Calculations with PBEsol, run in GPAW 26.7.0, are used to find the strain along [110] under uniaxial stress at which GeSn3C2 (I-4m2) has a uniaxial stress of 2.098 GPa to within 0.200 GPa. No settings other than -2, -1, +1 and +2 % are available for calculation.

A first run at -2 % yields -1.790 GPa. -1 % is chosen next because the value is too low and more stretching needs more tensile stress. It gives -0.952 GPa. By a linear estimate the target lies at about +2.6 %. The nearest setting is +2 %, and it returns 2.089 GPa. That is close enough to 2.098 GPa, and the search finishes here.

The table below gives every run, in chronological order.

```
strain (%)	uniaxial stress (GPa)
-2	-1.790
-1	-0.952
2	2.089
```